# Screening point defects in crystals that contain molybdenum by their change in volume per atom

We want a crystal with a change in volume per atom of 1.20 %, give or take 0.20 %, from a set of 14 point defects in crystals that contain molybdenum. Each candidate gets its own r2SCAN+D3(BJ) calculation in VASP. Earlier calculations give the distance to the site's neighbours for each candidate:

```
candidate   crystal structure                      defect  mean distance to neighbours (Å)
Mo4Te5Se3                  Pm                       10% P                            2.418
NbWMo2Se8               P-6m2   S-doped, cell of 36 atoms                            2.414
Nb2WMoS8                 Pmm2                      25% Bi                            2.650
W3MoSe6S2                P3m1                    16.7% Br                            2.652
Mo4Se5S3                   Cm                       10% P                            2.395
W2Mo2SeS7                P3m1                     14.3% P                            2.409
WMo3S8                   Imm2  Cr-doped, cell of 24 atoms                            2.327
WMoS4                   P-6m2  Ta-doped, cell of 24 atoms                            2.432
NbW2MoSe8               P-6m2                    12.5% Bi                            2.743
Mo2TeS3                  P3m1  Nb-doped, cell of 24 atoms                            2.456
VWMo2S8                  Pmm2                    6.25% As                            2.532
TiMoS4                  P-6m2                      25% Cl                            2.559
MoTe2                  P2_1/m                    6.25% Bi                            2.831
W2Mo2Te3S5               P3m1  As-doped, cell of 36 atoms                            2.558
```

The choice is guided by earlier results for point defects in crystals that contain molybdenum. There, crystals with a larger distance to the site's neighbours mostly had a larger change in volume per atom.

For Nb-doped Mo2TeS3, the first candidate, the calculation gives 0.32 %. Since the result is too low, we turn to VWMo2S8 with 6.25% As, which has a larger distance to the site's neighbours (2.532 Å). It gives −0.02 %. With VWMo2S8 with 6.25% As the result moved further from the target, so the distance to the site's neighbours is only a rough guide. We continue. Since the result is too low, we turn to Nb2WMoS8 with 25% Bi, which has a larger distance to the site's neighbours (2.650 Å). It gives 4.17 %. Drawing a straight line through the last two results, the target should lie near a distance to the site's neighbours of 2.566 Å. The closest remaining candidate is TiMoS4 with 25% Cl (2.559 Å), which gave 1.16 %. Found it after four runs. The search ends.